The aim was to find the biaxial strain in the (001) plane at which the in-plane stress of FeNiB2 (Pmn2_1) reached 5.4 GPa, within 1.0 GPa. Calculations with PBE in VASP were used. Runs were possible only at -2.4, -1.2, +1.2 and +2.4 %.

The search started at −2.4 %, which gave −12.1 GPa.

The last value came out too low. As more stretching needs more tensile stress, the appropriate side was clear, and +1.2 % produced 5.4 GPa. This was close enough to 5.4 GPa to end the search. In total it took two runs.